Target: a density of 10.335 g/cm³ for TaNbCo12Mo2 (P-6m2), tolerance 0.010 g/cm³. Variable: biaxial strain in the (0001) plane. Calculations: PET-OMat-S in UPET. Runs are available only at the following settings: -0.5, 0, +0.5 and +1 %.

The first run, at +1 %, gives 10.223 g/cm³.
Stretching a crystal usually lowers its density. With the value too low, this points to 0 % as the next setting. Result: 10.367 g/cm³.
Between 0 % and +1 % the result crosses the target. The run at +0.5 % gives 10.294 g/cm³.
The results for the adjacent settings 0 % and +0.5 % enclose 10.335 g/cm³, yet each lies outside the tolerance. The closest result belongs to 0 % and amounts to 10.367 g/cm³. Joining the two results by a straight line gives an estimate of about +0.22 % for the target.